Take TiH2 (fluorite). Which share of Ti replaced by Nb gives it an entropy at 298 K of 10.19 J/(K·mol of atoms), to within 0.08 J/(K·mol of atoms)? We'll find out by running PBEsol in Quantum ESPRESSO. We can't pick any setting we like. We can run at 25, 50, 75 and 100 %, and only there.

First run: 25 %. Result: 9.74 J/(K·mol of atoms).

Too low at the extreme setting. So we can drop that end and look only the other way. 50 % is next. The result is 10.19 J/(K·mol of atoms).

That is within the tolerance. We stop here.